The question was at which pressure the band gap of GaAl3N4 (P-43m) comes to 5.458 eV, within 0.008 eV. We answered it with DD-RSH-CAM calculations in VASP. Before these calculations, the structures were relaxed with r2SCAN, which is a different method. Only the settings 0, 5, 10 and 20 GPa can be computed.

The first run, at 0 GPa, gave 5.405 eV. Starting at the limit of the range, the first run gave too low a value. The remaining settings all lie on one side of it. Of these, 10 GPa comes next. Its run gives 5.498 eV. A straight line through the last two runs reaches the target at about 5.7 GPa. The nearest available setting is 5 GPa, which gave 5.460 eV. This lies within the tolerance of the target value. No further runs are needed.